The search looks among 10 crystals that contain silver for one with a formation energy of 0.27 eV/atom, within 0.06 eV/atom. Candidates are calculated one by one with PBEsol in Quantum ESPRESSO. The candidates and their known mean atomic masses are:

```
candidate	mean atomic mass (u)
KAgO (P6_3/mmc)	54.3
CdAg2Pb (Heusler)	133.8
In2AgF3 (P-3m1)	65.8
Ag2Mo5 (Fmmm)	99.4
InCu2Ag (F-43m)	87.4
LiNb2AgO6 (R3)	39.7
Cu3Ag3Sn2 (Pmm2)	94.0
MgAg6P4 (P-6m2)	72.3
AlAgS2 (P3m1)	49.7
AgRu (WC type)	104.5
```

For crystals that contain silver, earlier results link the mean atomic mass to the formation energy: where the mean atomic mass is higher, the formation energy is mostly higher. The choice of candidates follows this.

The search starts with AgRu, which gives 0.59 eV/atom. Since the value is above the target, Ag2Mo5 is chosen for its lower mean atomic mass of 99.4 u. Its result is 0.28 eV/atom. This crystal satisfies the target, and no further candidates are needed.